# Biaxial strain in the (0001) plane needed for a given strain normal to the plane of CdS (P3m1)

The question is at which biaxial strain in the (0001) plane the strain normal to the plane of CdS (P3m1) reaches −1.2 %, within 0.2 %. Calculations with PET-OMat-S in UPET 0.3.1 answer it. Runs are available only at -3, -1.5, +1.5 and +3 %.

Run one is at −3 % and gives 2.6 %.

The last result was too high. The next setting was chosen on the side indicated by a known effect. That effect is that a crystal that is stretched in a plane usually gets thinner across it. With +1.5 %, the value is −1.2 %. The search finished after two runs. The last result is within the tolerance.